Which of 8 point defects in crystals that contain niobium has a maximum gap near the Fermi level of 0.71 eV, within 0.05 eV? We calculated the maximum gap near the Fermi level one candidate at a time with LDA in the unnamed plane-wave code. Earlier calculations provide the distance to the site's neighbours for the candidates, as summarised in the table.

```
candidate,crystal structure,defect,mean distance to neighbours (Å)
LaYNb2O8,C2,"Mo-doped, cell of 24 atoms",1.86
LiNbO3,R3c,12.5% K,2.47
TaNb2VO10,Amm2,12.5% Ti,1.86
Ta3NbO10,Pm,5% F,2.05
Cs2Nb2I3Br3,Amm2,"Cl-doped, cell of 30 atoms",2.57
Ti2NbVO8,Cm,"Pb-doped, cell of 36 atoms",2.40
LiNbO2,P6_3/mmc,"N-doped, cell of 32 atoms",2.07
Li2NbBiO6,R-3,25% Sn,2.05
```

Earlier results for point defects in crystals that contain niobium show that those with a larger distance to the site's neighbours mostly have a smaller maximum gap near the Fermi level, which guides the choice among these candidates.

A first calculation for N-doped LiNbO2 yields a maximum gap near the Fermi level of 1.30 eV.

This is too high, so we turned to a crystal with a larger distance to the site's neighbours: Pb-doped Ti2NbVO8, whose distance to the site's neighbours is 2.40 Å, gives 1.13 eV.

The result exceeds the target, so the next choice was Cl-doped Cs2Nb2I3Br3, with its larger distance to the site's neighbours of 2.57 Å. It gives 0.70 eV.

With this the target of 0.71 eV is met within the tolerance, and this crystal is the answer.